## Finding the share of P replaced by As that gives Al2GaP3 (Imm2) the wanted mean nearest-neighbour distance

Here's a search for the share of P replaced by As at which Al2GaP3 (Imm2) has a mean nearest-neighbour distance of 2.42 Å (tolerance 0.01 Å). All runs are PBE, done in the unnamed plane-wave code. For reference, the setup only allows runs at 0, 33.3, 66.7 and 100 %.

The first setting tried is 33.3 %, which gives 2.40 Å. The value is below the target, but a single run doesn't show the direction. A second run at 66.7 % gives 2.42 Å. Good enough, as it's inside the tolerance, and the search ends there.